For Si3GeSnC3 (P3m1), which biaxial strain in the (11-20) plane brings the mean nearest-neighbour distance to 2.0063 Å, within 0.0020 Å? Each trial is a GFN1-xTB calculation in tblite 0.8.0. The available settings are -1.2, 0, +1.2 and +2.4 %. There are no runs at any other setting.

Starting point: 0 %, which gives 1.9973 Å. We know that stretching a crystal usually moves its atoms apart. With the current value too low, that points to +2.4 %, and the run there gives 2.0159 Å. On a straight line through the last two results, the target sits at about +1.2 %. At +1.2 %, the nearest setting, we get 2.0065 Å. That is within the tolerance, so the search stops here.